### A search of chlorine-doped crystals for a prescribed substitution energy

Calculations with MACE-MPA-0 in MACE are made, one candidate after another, to find which of 10 chlorine-doped crystals reaches a substitution energy of 2.0 eV within 0.1 eV. Earlier calculations provide the distance to the site's neighbours for every candidate. These values are given in the following table.

| candidate | crystal structure | defect | mean distance to neighbours (Å) |
|---|---|---|---|
| Ge | P6_3/mmc | Cl-doped, cell of 72 atoms | 2.767 |
| NaInS2 | R-3m | Cl-doped, cell of 28 atoms | 2.921 |
| Cu3BiS3 | P2_12_12_1 | Cl-doped, cell of 28 atoms | 2.816 |
| BaSrTi2O6 | R3m | Cl-doped, cell of 30 atoms | 2.457 |
| CuBiSeO | P4/nmm | Cl-doped, cell of 32 atoms | 3.225 |
| Sn2TeS3 | R-3m | Cl-doped, cell of 24 atoms | 2.854 |
| BaTiO3 | Cmm2 | Cl-doped, +2.4% biaxial strain in the (110) plane, cell of 30 atoms | 2.390 |
| Cd2HgS3 | Imm2 | Cl-doped, cell of 30 atoms | 2.854 |
| Cd2HgTeS2 | P3m1 | Cl-doped, cell of 24 atoms | 2.999 |
| HfTiSbP | P6_3mc | Cl-doped, cell of 32 atoms | 2.640 |

Within chlorine-doped crystals, earlier calculations show that a lower substitution energy mostly accompanies a larger distance to the site's neighbours. Candidates are chosen with this in mind.

The first calculation concerns Cl-doped BaTiO3, and the result is 2.4 eV.

Since the value is too high, Cl-doped BaSrTi2O6 is calculated next, its distance to the site's neighbours (2.457 Å) being larger. The result is 2.6 eV.

For Cl-doped BaSrTi2O6, the value departs from the target rather than approaching it, which shows that the distance to the site's neighbours is not all that matters. The search goes on. A larger distance to the site's neighbours is called for, as the last value was too high. For Cl-doped HfTiSbP, with a distance to the site's neighbours of 2.640 Å, the calculation gives 2.0 eV.

With 2.0 eV, Cl-doped HfTiSbP reaches the target after three runs.